**In search of the right share of Ti replaced by Sn: the maximum zone-centre vibration frequency of TiO2 (rutile)**

For TiO2 (rutile), I searched for the share of Ti replaced by Sn that sets its maximum zone-centre vibration frequency to 812 cm⁻¹, within 2 cm⁻¹, using r2SCAN in the unnamed code. The settings available to me were limited to 0, 25, 50, 75 and 100 %.

At 100 %, the result is 764 cm⁻¹. Because I had started at an extreme setting and fallen short, there was only one direction left to go. I moved to 75 % and obtained 772 cm⁻¹. Still not there, although the trend is right. A step further, to 50 %, gives 780 cm⁻¹. The last step helped but was not enough. Going on to 25 %, I obtained 796 cm⁻¹. Right direction, not far enough. The next run, at 0 %, gives 812 cm⁻¹. This is within the tolerance, so the search is over.